For CsCl (CsCl type), the share of Cl replaced by Br is sought at which the longitudinal speed of sound equals 2.683 km/s, with a tolerance of 0.030 km/s. The values are obtained from calculations with PET-OMAD-S in UPET. Only the settings 0, 33.3, 66.7 and 100 % are accessible to calculation.

An initial calculation at 0 % yields 2.774 km/s. The search began at the edge of the range of settings, where the computed value proved too high. All remaining candidates lie on a single side, and among them 66.7 % is examined next, with a result of 2.508 km/s. Drawing a straight line through the two most recent runs gives an estimate of about 23 %. Of the available settings, 33.3 % lies nearest, and the run there gives 2.613 km/s. The target of 2.683 km/s is bracketed by the results for 0 % and 33.3 %, which are neighbours among the available settings, and neither is within the tolerance. The setting 33.3 % comes nearest, with 2.613 km/s, and a straight-line interpolation suggests that the target corresponds to about 19 %.

The table that follows lists each run in the order in which it was made.

\begin{tabular}{lr}
\hline
share replaced (\%) & longitudinal speed of sound (km/s) \\
\hline
0 & 2.774 \\
66.7 & 2.508 \\
33.3 & 2.613 \\
\hline
\end{tabular}